Finding the pressure that gives ZrTiN2 (P4/mmm) a target mean nearest-neighbour distance

The aim of this search is to find the pressure at which the mean nearest-neighbour distance of ZrTiN2 (P4/mmm) reaches 2.193 Å, within 0.001 Å. Each run is a PBEsol calculation in VASP 6.6.1. No run can be made at settings other than 0, 1.5, 3 and 6 GPa.

Starting at 3 GPa, the calculation returns 2.190 Å.
So far the value is too low. It is known that pressure usually brings the atoms closer together, and this points to 0 GPa as the next setting. The run there returns 2.197 Å.
From the last two runs, a linear estimate puts the target at about 1.7 GPa. The run is made at 1.5 GPa, the nearest available setting, and gives 2.193 Å.
This result is within the tolerance, so the search ends here.